# Selecting from crystals of space group R-3m that contain nitrogen by transverse speed of sound

We have 13 crystals of space group R-3m that contain nitrogen and want one with a transverse speed of sound of 3.78 km/s, give or take 0.10 km/s. The transverse speed of sound is obtained from PBE calculations in the unnamed code, for one candidate after another. The candidates and their known mean atomic masses are as follows.

| candidate | mean atomic mass (u) |
|---|---|
| Y2CN | 51.0 |
| ZrGeN2 | 48.0 |
| Hf3Ge3N8 | 61.8 |
| GaInN2 | 53.1 |
| GeSnN2 | 54.8 |
| Si2Ge3SnN8 | 36.1 |
| ScGaN2 | 35.7 |
| Sc3AlN4 | 27.2 |
| Sc4AlN5 | 27.7 |
| Sc4InN5 | 36.5 |
| Ga3In2N5 | 50.9 |
| In2CN | 63.9 |
| TiTaN2 | 64.2 |

The choice is guided by what earlier results show for crystals of space group R-3m that contain nitrogen, namely that a higher mean atomic mass mostly comes with a lower transverse speed of sound.

We start with Sc4AlN5, whose transverse speed of sound comes out as 5.89 km/s. That is too high, so next we take a crystal with a higher mean atomic mass: GeSnN2, whose mean atomic mass is 54.8 u. It gives 3.14 km/s. From a straight line through the last two results, the target should lie at a mean atomic mass of about 48.5 u. Among the remaining crystals, ZrGeN2 is closest with 48.0 u. Its result is 3.93 km/s. Fitting a straight line to the last two results gives a mean atomic mass of about 49.3 u for the target. The best match left is Ga3In2N5, with 50.9 u, and it gives 3.52 km/s. It is worth recording where this search finishes. The bounds on the mean atomic mass are 48.0 u and 50.9 u, fixed by the results so far and by the guiding rule, and no untried crystal falls between them. The best we managed was 3.93 km/s, for ZrGeN2, after four runs in total.